At what biaxial strain in the (001) plane does the volume per atom of GaAl3N4 (P-43m) come to 11.010 Å³, within 0.020 Å³? To find out, calculations were run with PET-OMat-S in UPET. Calculations are available only at the settings -1.6, -0.8, 0, +0.8 and +1.6 %.

Starting at 0 %, the calculation produces 10.924 Å³. At this stage the value was too low. It is known that stretching a crystal usually gives it more volume. The search therefore turned to +0.8 %, and the result was 11.013 Å³. That result is within the tolerance, and the search is complete after two runs. Between the runs, an interpolated estimate gives about +0.773 % as the setting for exactly 11.010 Å³.